Using HSE06 in VASP 6.6.1, candidates from 13 crystals that contain magnesium are calculated one after another to find a band gap of 0.7 eV, within 0.1 eV. Structures used here come from an earlier relaxation with r2SCAN. Known in advance, the mean atomic mass of the candidates is shown below.

```
candidate        structure  mean atomic mass (u)
CaMg2N2              P-3m1                    23
MgCd3O4               Pmmm                    53
Mg2ZnSnO4             Cmmm                    37
MgPbAs2               P3m1                    95
Mg2ZnCdS4             C2/m                    44
MgGeP2              Pna2_1                    40
LiMgN         half-Heusler                    15
MgSe2                 R-3m                    61
RbMgCl3           P6_3/mmc                    43
MgPbSeS               Pmm2                    86
Mg3Bi2               P-3m1                    98
MgCdTe2              I-42d                    98
MgCd2HgTe2S2            Cm                    96
```

The choice draws on earlier results for crystals that contain magnesium: those with a higher mean atomic mass mostly show a smaller band gap.

The search opens with Mg2ZnCdS4, which gives 2.3 eV.

This is too high, so a crystal with a higher mean atomic mass is next: MgSe2, with 61 u. It gives 0.7 eV.

Here the search stops, since this crystal meets the target within the tolerance.